# What strain along [110] under uniaxial stress gives BaZrO3 (cubic perovskite) the wanted minimum direct gap

I search for the strain along [110] under uniaxial stress that gives BaZrO3 (cubic perovskite) a minimum direct gap of 3.740 eV (tolerance 0.010 eV), calculating with r2SCAN in VASP. Runs are possible at -2.4, -1.6, -0.8 and 0 % only, so I have to work with those points.

At 0 % the first run gives 3.928 eV. With the first run at an end of the range and its value too high, only settings on one side remain. I tried −1.6 % and got 3.803 eV. Drawing a straight line through the last two results, I expect the target near −2.41 %. I run the closest setting, −2.4 %, and get 3.734 eV. Close enough to 3.740 eV. I stop the search after three runs.